The aim is to identify which of 12 crystals of four elements has a formation energy of −0.79 eV/atom within 0.07 eV/atom. Candidates are calculated one after another with PBE in SIESTA 5.4.2.

For each candidate, the mean nearest-neighbour distance obtained in earlier calculations is shown below.

| candidate | mean nearest-neighbour distance (Å) |
|---|---|
| Zr2Hf2CN3 (C2/m) | 2.2894 |
| InAgTeS (P1) | 2.6235 |
| ScZrHf2N (Cmcm) | 2.3950 |
| Cu4AgPdSn2 (R3m) | 2.7131 |
| GaInCd4O6 (P2/m) | 2.2403 |
| CdPdPtSb (P3m1) | 2.7554 |
| ZrTiV2Si8 (C222) | 2.5321 |
| CsLa2AsC (P4mm) | 2.8705 |
| MgCd2MoO6 (I4/m) | 2.0245 |
| AlAgRhRu (F-43m) | 2.6870 |
| NiCuAgSn (F-43m) | 2.7341 |
| Zn2AsHO5 (P-1) | 1.6377 |

Among crystals of four elements, earlier results show that the formation energy is mostly higher where the mean nearest-neighbour distance is larger. The candidates are chosen with this in mind.

The calculation of InAgTeS is carried out first and gives −0.33 eV/atom. This result is above the target, so a crystal with a smaller mean nearest-neighbour distance is taken next: ScZrHf2N, whose mean nearest-neighbour distance is 2.3950 Å. It gives −0.80 eV/atom. This crystal is therefore accepted as the one looked for, and the search is concluded.